# Finding the biaxial strain in the (0001) plane that gave HfS2 (CdI2 type) a set strain normal to the plane

The question was at which biaxial strain in the (0001) plane the strain normal to the plane of HfS2 (CdI2 type) came to -0.400 %, within 0.040 %. This was answered by PBE+D3(BJ) calculations in VASP. Only the settings -1, -0.5, +0.5 and +1 % were available for runs.

First run at -1 %: 0.358 %. Result too high. Because a crystal that is stretched in a plane usually gets thinner across it, the search moved to -0.5 %, which returned 0.187 %. A straight line through the last two runs reached the target at about +1.22 %. The nearest available setting was +1 %, which gave -0.389 %. This result was close enough to the target of -0.400 %, within the tolerance, and the search was finished.

Each run described above is listed here in the order it was done.

```
strain (%)  normal strain (%)
-1                      0.358
-0.5                    0.187
1                      -0.389
```